Finding the pressure that gives WSiO5 (I4mm) the wanted lattice parameter c

So here's the problem: for WSiO5 (I4mm), what pressure gives a lattice parameter c of 8.424 Å, to within 0.040 Å? We'll work it out with PET-OMat-S calculations in UPET. The set of possible runs is limited to 0, 5, 10, 15 and 20 GPa.

At 20 GPa, the first calculation comes out at 7.782 Å. The value so far is too low. We know that pressure usually shortens the lattice parameters, so the next setting should lie on the side that corrects this. That points to 15 GPa, which gives 8.009 Å. A linear estimate from the last two points puts the target near 5.9 GPa. So we go to 5 GPa, the closest available setting, and get 8.422 Å. This is close enough to the target of 8.424 Å, and we can stop.